To identify which of 11 crystals that contain sodium reaches a minimum direct gap of 7.353 eV within 0.300 eV, the minimum direct gap is calculated candidate by candidate with r2SCAN+rVV10 as implemented in the unnamed code. Earlier calculations provide the formation energy for each candidate, as summarized below.

| candidate | structure | formation energy (eV/atom) |
|---|---|---|
| NaMgF3 | cubic perovskite | -3.49 |
| NaLiTaNbO6 | R3 | -2.86 |
| Na2GaCoO4 | C2/m | -1.86 |
| NaMgF3 | Pnma | -3.55 |
| KNaTaNbO6 | R3 | -2.86 |
| K2Na2I2O | I4/mmm | -1.54 |
| Na2TaNbO6 | R-3 | -2.85 |
| NaY2CuS4 | Cmcm | -1.95 |
| NaTaNbCuO6 | R3 | -2.51 |
| NaBiO3 | R-3 | -1.32 |
| CsNaSe | P4/nmm | -0.99 |

For crystals that contain sodium, it is known from earlier results that the minimum direct gap is mostly smaller where the formation energy is higher. This relation served as a guide in the search.

Calculation of K2Na2I2O as the first candidate yields 1.943 eV. To raise the result, a crystal with a lower formation energy is selected: NaMgF3 (cubic perovskite) (-3.49 eV/atom). Its calculation yields 7.490 eV. This crystal meets the target within the tolerance and is thus the one being looked for.